This page records a search for the strain along [1-100] under uniaxial stress that brings the density of Nb2MoN3 (P-6m2) to 8.634 g/cm³ (tolerance 0.010 g/cm³), using PBEsol as implemented in VASP 6.6.1. The setting may take the values -3, -1.5, 0, +1.5 and +3 % and no others.

The value obtained at 0 %, the starting point, is 8.759 g/cm³. The result up to this point is too high. Given that stretching a crystal usually lowers its density, the setting +1.5 % is taken next, and it gives 8.696 g/cm³.

From a linear estimate based on the last two runs, about +3.0 % is expected to give the target. The calculation is therefore run at +3 % and returns 8.631 g/cm³. The result is within the tolerance, so no further runs are needed. The search required three runs in total.

The following table gives all runs described above, in the order in which they were made.

```
strain (%),density (g/cm³)
0,8.759
1.5,8.696
3,8.631
```